Aim: find which of 10 crystals of space group P6_3/mmc reaches a bulk modulus of 197 GPa, give or take 5 GPa. Method MACE-MPA-0, program MACE, one crystal at a time. Table of mean nearest-neighbour distance for the candidates, taken from earlier calculations:

```
candidate    mean nearest-neighbour distance (Å)
Sr4AuPt3As4                                 2.77
LiYO2                                       1.93
HfMnSi                                      2.57
VCoP2                                       2.28
Ti2Zn                                       2.66
Cr2AlB                                      2.17
V4ZnC3                                      2.12
AlCuO2                                      1.89
RbGaTe2                                     3.08
Hf4AlN3                                     2.33
```

Among crystals of space group P6_3/mmc, a larger mean nearest-neighbour distance has mostly gone with a lower bulk modulus in earlier results, so I let the mean nearest-neighbour distance guide my choice.

First candidate: V4ZnC3. Its bulk modulus comes out as 239 GPa. Too high, so next a crystal with a larger mean nearest-neighbour distance: Hf4AlN3, at 2.33 Å. It gives 196 GPa. This crystal meets the target of 197 GPa, and the search is over.